Question: which of the 10 crystals of four elements has an effective electron mass of 0.533 mₑ, within 0.040 mₑ? I calculate the effective electron mass with r2SCAN in the unnamed code, one candidate at a time. Earlier calculations give the following band gap for the candidates:

| candidate | band gap (eV) |
|---|---|
| Al2Ga4P3N3 (C222) | 1.413 |
| KYPdO3 (Imm2) | 1.125 |
| Ga3In2As2P3 (R3m) | 0.588 |
| MoSiH2O6 (R-3) | 1.622 |
| Sr2ZrPbO6 (P4/mmm) | 1.169 |
| Y2ScAlO6 (P-6m2) | 3.634 |
| AlGaIn2S6 (Cm) | 1.756 |
| Ba2TaBiO6 (Fm-3m) | 3.011 |
| ScGaN2O8 (P-4) | 4.446 |
| MgZn2Ge3O6 (P3m1) | 0.617 |

In earlier results for crystals of four elements, band gaps and effective electron masses mostly rise together, a larger band gap with a larger effective electron mass. That guides which candidate I try.

For MgZn2Ge3O6, the first candidate, the effective electron mass is 0.430 mₑ.

That is below the target. I move to a larger band gap and take KYPdO3 (1.125 eV), which gives 0.515 mₑ.

This is the crystal sought. Search finished after two runs.